# Finding the strain along [0001] under uniaxial stress that gives TaCr3CN3 (P3m1) a chosen density

This search uses PBEsol in the unnamed plane-wave code to find the strain along [0001] under uniaxial stress at which TaCr3CN3 (P3m1) reaches a density of 9.386 g/cm³ within 0.007 g/cm³. The calculations can only be run at the following settings: -1.6, -0.8, 0, +0.8 and +1.6 %.

A first run at 0 % returns 9.311 g/cm³.

The result so far is too low. Since stretching a crystal usually lowers its density, the next setting should lie on the side that corrects this, so we ran -0.8 %, which gave 9.348 g/cm³.

Assuming the result changes linearly through the last two runs, the target lies at about -1.62 %. Using the nearest possible setting, -1.6 %, we obtain 9.384 g/cm³.

This result meets the target within the tolerance, so we stopped the search at this point.